### Finding the biaxial strain in the (100) plane that gives Cr3B4 (Immm) a target volume per atom

At which biaxial strain in the (100) plane does the volume per atom of Cr3B4 (Immm) reach 7.791 Å³, within 0.030 Å³? Calculations with PET-MAD-S 1.6 in UPET answer this. The available settings are 0, +1.5, +3 and +4.5 %. Runs at other settings are not possible.

The search starts at +1.5 % with a result of 7.963 Å³. The current value is too high. Since stretching a crystal usually gives it more volume, the next run uses 0 %, which gives 7.781 Å³. With this result inside the tolerance, the search for 7.791 Å³ is complete. Interpolation between the runs puts an exact 7.791 Å³ at about +0.08 %.